Target bulk modulus: 52 GPa, within 3 GPa. Candidates: 14 crystals that contain calcium. Calculated one by one, PET-OMat-S, UPET 0.3.1.

Earlier calculations give the volume per atom of each candidate. They are listed below.

| candidate | structure | volume per atom (Å³) |
|---|---|---|
| SrCa5Li3Pt3 | Cm | 28.53 |
| CaCdO2 | P-3m1 | 16.38 |
| Ca2MgCdO4 | P3m1 | 15.42 |
| Ca3Ag3AsP2 | P-6 | 20.75 |
| Ca3GeN | Pm-3m | 22.43 |
| CaLi3MnAs3 | R-3 | 19.77 |
| CaYbMg4 | P-6m2 | 26.65 |
| BaCaMg4P4 | P2/m | 23.73 |
| CaMg4Sc | P-6m2 | 25.67 |
| CaLaIn2 | I4/mmm | 30.00 |
| CaMg2CdI2N2 | Cmm2 | 25.42 |
| Ca6Ag6As5P | P-6 | 21.58 |
| CaO | rock salt | 14.17 |
| CaZrPt4 | F-43m | 18.24 |

Among crystals that contain calcium, earlier results link a larger volume per atom to a lower bulk modulus in most cases. The choice follows this.

1. Run 1 is SrCa5Li3Pt3. Its bulk modulus comes out at 24 GPa.
2. This is below the target, so a crystal with a smaller volume per atom is next: CaMg2CdI2N2, with 25.42 Å³. It gives 39 GPa.
3. From the last two results, a straight line points to a volume per atom of about 22.72 Å³. Ran Ca3GeN (22.43 Å³): 53 GPa.

This crystal is the one we wanted. Search done after three runs.